At what biaxial strain in the (110) plane does the strain normal to the plane of Al5CuW2 (P4/mmm) reach 0.27 %, to within 0.05 %? We answer this with calculations using PBE in VASP. Only the settings -1.6, -0.8, +0.8 and +1.6 % are open to calculation, and no values in between can be tried.

The search opens with a run at +1.6 %, which gives -0.48 %.
So far the value is too low. Physics gives a clear hint here: a crystal that is stretched in a plane usually gets thinner across it. Following that hint, we move to -0.8 % and obtain 0.26 %.
The search is finished, since this value is close enough to 0.27 %. It took two runs.